The target is an effective electron mass of 0.551 mₑ, with a tolerance of 0.070 mₑ. The candidates are 12 crystals that contain yttrium. The effective electron mass comes from r2SCAN calculations in VASP, one crystal at a time. Below is the band gap for every candidate. These values were calculated earlier.

\begin{tabular}{lr}
\hline
candidate & band gap (eV) \\
\hline
Y2ScAl2InN6 (C2/m) & 1.477 \\
Y2Mg3Bi4 (P-43m) & 1.242 \\
YBiO3 (P3m1) & 2.951 \\
Y2O3 (P-3m1) & 4.686 \\
YScGa2O6 (P-3m1) & 3.288 \\
YGaO3 (P6\_3/mmc) & 3.224 \\
YScSi2O7 (C2/c) & 5.042 \\
Y2ScGaN4 (Cm) & 1.207 \\
LuYCl5F (I4mm) & 4.489 \\
LuYO3 (R-3c) & 3.679 \\
Y3AlO6 (R-3) & 5.101 \\
YScIn4N6 (Cm) & 1.666 \\
\hline
\end{tabular}

For crystals that contain yttrium, the band gap and the effective electron mass mostly rise together. Earlier results show this. The choice of the next candidate follows it. YScGa2O6 is calculated first. It gives 0.375 mₑ. The value falls short. Moving to a larger band gap, the next candidate is LuYO3 (3.679 eV). It gives 0.486 mₑ. This crystal is the one sought. The search ends.